For Al2SeS (R3m), we look for the pressure that brings the effective electron mass to 0.517 mₑ, allowing a tolerance of 0.005 mₑ. Each run is an r2SCAN+rVV10 calculation in VASP 6.6.1. Only the following settings can be computed: 0, 1.5, 3 and 4.5 GPa.

Our starting point is 3 GPa. There the result is 0.438 mₑ. This is too low, and a single run does not tell us which way to go, so we make a second run at 4.5 GPa. It gives 0.417 mₑ. Since the last change went in the wrong direction, we turn to 1.5 GPa, on the opposite side. The result is 0.466 mₑ. Since the last step went the right way without going far enough, we take 0 GPa, further along. It yields 0.514 mₑ. This value is close enough to the target, so the search is finished.